The elastic constant C12 of crystals that contain thallium and the search for a specified value

This search examines 9 crystals that contain thallium for an elastic constant C12 of 4.46 GPa, with a tolerance of 1.00 GPa. Each candidate is calculated individually with PET-OMat-S, using UPET 0.3.1. Earlier calculations provide the mean nearest-neighbour distance for every candidate, as given in the following table.

| candidate | structure | mean nearest-neighbour distance (Å) |
|---|---|---|
| CsTlICl | P4mm | 3.271 |
| Na2InTl | F-43m | 3.283 |
| Al2GaTlBAs5 | R3m | 2.400 |
| TlI | rock salt | 3.560 |
| Nb6InTl | Pm-3 | 2.734 |
| Ga2TlP3 | I-4m2 | 2.438 |
| LuTlSe2 | R-3m | 2.960 |
| ScTlSe2 | R-3m | 2.885 |
| Mg2GaTl | F-43m | 3.103 |

Since earlier results for crystals that contain thallium show a lower elastic constant C12 mostly where the mean nearest-neighbour distance is larger, the candidates are chosen with this in view.

For Na2InTl, the first candidate, the elastic constant C12 comes out as 15.00 GPa. Since the result is too high, the search moves to a larger mean nearest-neighbour distance. The candidate TlI, whose mean nearest-neighbour distance is 3.560 Å, gives 4.13 GPa. This crystal therefore meets the target of 4.46 GPa, and the search concludes after two runs.